Goal: find which of 8 crystals of space group P6/mmm that contain silicon has a Fermi velocity of 6.6 ×10⁵ m/s, within 0.2 ×10⁵ m/s. We calculate the Fermi velocity one candidate at a time with r2SCAN in VASP 6.6.1.

Earlier calculations supply the volume per atom of the candidates. They appear in the following table.

```
candidate,volume per atom (Å³)
BaSi2,25.00
SrSi2,22.69
SiSb,22.62
HfSi2,16.12
ThSi2,20.40
CaSi2,20.34
Si2Sn,20.26
LuSi2,18.01
```

Among crystals of space group P6/mmm that contain silicon, a larger volume per atom mostly goes with a lower Fermi velocity, according to earlier results. The search uses this to pick candidates.

1. BaSi2 goes first, with a Fermi velocity of 5.9 ×10⁵ m/s.
2. Since the value is too low, we try SiSb, which has a smaller volume per atom (22.62 Å³). Result: 14.1 ×10⁵ m/s.
3. We need a lower value and turn to SrSi2, with a larger volume per atom of 22.69 Å³. It returns 6.7 ×10⁵ m/s.

That settles it. This crystal is the one sought, found after three runs.